## Matching a required density of AlCdSbTe (R3m) through the share of Al replaced by Ga

This search looked for the share of Al replaced by Ga that gave AlCdSbTe (R3m) a density of 5.396 g/cm³, within 0.030 g/cm³. The density was calculated with PET-MAD-S 1.6, using UPET. The only settings at which runs could be carried out were 0, 33.3, 66.7 and 100 %.

I started at 33.3 %, which gave 5.218 g/cm³. The value was below the target. Since one run could not show the direction, a second run was made at 66.7 %, which gave 5.408 g/cm³. Since this lay within the tolerance, no further runs were needed, and two runs had been made in total. By interpolating between the runs, I estimated that exactly 5.396 g/cm³ would be reached at about 64.6 %.